Screening crystals that contain lithium by band gap

We search 13 crystals that contain lithium for a band gap of 3.67 eV, within 0.10 eV, using PBE+D3(BJ) calculations in SIESTA, one candidate after another. For every candidate, the mean atomic mass is already available:

| candidate | structure | mean atomic mass (u) |
|---|---|---|
| Ba2NaLiBi2 | P-62m | 120 |
| Li2Te | antifluorite | 47 |
| Li2Bi2SO3 | Imm2 | 64 |
| LiCuBr2 | P-4m2 | 58 |
| Li4SO | P4/mmm | 13 |
| LiAlSi2N4 | I-4 | 18 |
| Li3AlH6 | R-3 | 5 |
| Li2SnF6 | P-31m | 27 |
| Ba2NaLiSb2 | P-62m | 91 |
| Li3LaBi2 | P-3m1 | 96 |
| Li3As | P6/mmm | 24 |
| LiBr | CsCl type | 43 |
| LiAgSe | P4/nmm | 65 |

The choice is guided by earlier results for crystals that contain lithium, where a smaller band gap is mostly found together with a higher mean atomic mass.

1. The search begins with Li3As, whose band gap is 0.88 eV.
2. With the value below the target, Li3AlH6 is chosen for its lower mean atomic mass of 5 u. It yields 3.66 eV.

The search among the candidates therefore ends with this crystal, whose result lies within the tolerance.